The mean nearest-neighbour distance of Al3GaIn2N6 (P3m1) should come to 1.930 Å, within 0.002 Å. I search over the pressure, with PBE in the unnamed plane-wave code. Runs are possible at 0, 2.5, 5 and 10 GPa only.

At 0 GPa the result is 1.949 Å. I need to correct a value that is too high. Given that pressure usually brings the atoms closer together, the setting to try is 2.5 GPa. It yields 1.940 Å. From a straight line through the last two runs: about 5.3 GPa. Next run at 5 GPa, the closest I can use. Result: 1.931 Å. This is close enough to 1.930 Å. The search ends after three runs.